# Finding a crystal with a given longitudinal speed of sound among crystals that contain molybdenum

Using SevenNet with SevenNet-l3i5, we calculate the longitudinal speed of sound of 9 crystals that contain molybdenum one at a time, until one reaches 6.774 km/s within 0.070 km/s. The table below lists the volume per atom for each candidate, as known from earlier calculations.

```
candidate         volume per atom (Å³)
Ti2RuMo (P4/mmm)                15.145
TaMoSiC (R3m)                   13.508
CrWMoN3 (R32)                    9.705
MoN (wurtzite)                  12.050
WMoN2 (Pmm2)                    10.389
Ta2MoN3 (P-6m2)                 10.680
TiMoN (P3m1)                    12.049
TiMoN (I4_1md)                  12.242
Cr3FeCoMoB4 (Pm)                 9.294
```

Guiding the search is a trend seen earlier in crystals that contain molybdenum, whose members with a larger volume per atom mostly show a lower longitudinal speed of sound.

A first run on Ta2MoN3 yields 6.217 km/s. Below target, so we choose a smaller volume per atom. Cr3FeCoMoB4 (9.294 Å³) gives 7.945 km/s. A straight line through the last two results puts the target at a volume per atom of about 10.233 Å³. Of the candidates left, WMoN2 comes nearest with 10.389 Å³, and it gives 6.069 km/s. A linear estimate based on the last two results gives a volume per atom of about 9.977 Å³. Of the remaining crystals, CrWMoN3 is closest at 9.705 Å³, and its result is 6.782 km/s. The search is therefore over: this crystal meets 6.774 km/s.